The question is at which strain along [0001] under uniaxial stress the volume per atom of Mg5ZnTe6 (P-31m) equals 25.13 Å³, to within 0.02 Å³. It is answered by SG4 calculations carried out in VASP 6.6.1. Runs are available only at the following settings: -2, -1, 0, +1 and +2 %.

The initial calculation at 0 % yields 25.06 Å³. As stretching a crystal usually gives it more volume, a value that is too low indicates on which side to continue. The next run uses +1 % and yields 25.18 Å³. Since the target of 25.13 Å³ lies between the results for the adjacent settings 0 % and +1 %, and neither is within the tolerance, the search stops here. Best result: +1 %, with 25.18 Å³. The straight line joining both results crosses the target at roughly +0.6 %.